At what biaxial strain in the (0001) plane does the mean nearest-neighbour distance of LiNbO3 (R-3) reach 1.924 Å, to within 0.001 Å? Calculations with PET-OMAD-S in UPET answer the question. The choice is limited, as the calculations can be carried out only at -2.25, -1.5, -0.75 and 0 %.

We begin at −1.5 %, which yields 1.922 Å.

So far the value is too low. Since stretching a crystal usually moves its atoms apart, the next setting to try is −0.75 %, which gives 1.928 Å. No available setting hits the target. The neighbouring settings −1.5 % and −0.75 % bracket 1.924 Å, yet both miss it by more than the tolerance allows. The nearest result comes from −1.5 %, with 1.922 Å. Interpolating linearly between them puts the target at roughly −1.25 %.